Setting pressure to obtain a target volume per atom for CuScO2 (R-3m)

The aim was to find the pressure at which the volume per atom of CuScO2 (R-3m) reached 12.392 Å³, within 0.030 Å³. Calculations with PBEsol in VASP were used to answer this. The set of settings at which runs could be made was restricted to 0, 2.5, 5 and 7.5 GPa.

A first calculation was made at 0 GPa. The result was 12.607 Å³. The current value was too high, and pressure lowers the volume per atom. Accordingly, 2.5 GPa was chosen as the next setting. Its run gave 12.393 Å³. With the result within the tolerance around the target of 12.392 Å³, the search was complete after two runs.